## Searching crystals that contain germanium for a target longitudinal speed of sound

Among 14 crystals that contain germanium, we look for one with a longitudinal speed of sound of 5.54 km/s within 0.20 km/s, calculating the longitudinal speed of sound with PET-OMAD-S in UPET for one candidate at a time.

For each candidate, the volume per atom is already known from earlier calculations:

```
candidate,structure,volume per atom (Å³)
BaSiGe,R3m,27.50
ZrTiGe2,P-6m2,18.39
TiTaGe2,R-3m,17.12
Si7GeC8,R3m,10.54
CaCo2Ge2,I4/mmm,15.60
Zr2TaGe2,P4/mbm,17.88
ZrTi3Si3Ge,Pm,15.50
Si3GeSn3,Cm,25.98
W2GeSn3,Cm,18.13
Ge4SnC,I-4m2,20.31
VGe2Sb,R3m,19.06
Si9GeC2,Cm,16.40
ZrPt3Si3Ge,Pm,15.73
Si2Ge2SnC,I-4m2,18.81
```

For crystals that contain germanium, earlier results link a larger volume per atom to a mostly lower longitudinal speed of sound, and the search relies on this link.

1. We calculate Si3GeSn3 first and obtain 4.48 km/s.
2. The result is too low. A smaller volume per atom points to VGe2Sb, with 19.06 Å³, and the calculation gives 4.01 km/s.
3. With VGe2Sb, the search moves away from the target instead of toward it, so the volume per atom is not the only factor. We continue with CaCo2Ge2, whose volume per atom is smaller at 15.60 Å³, because the last result is too low. This yields 5.41 km/s.

The result matches the target within the tolerance, which identifies this crystal as the one sought.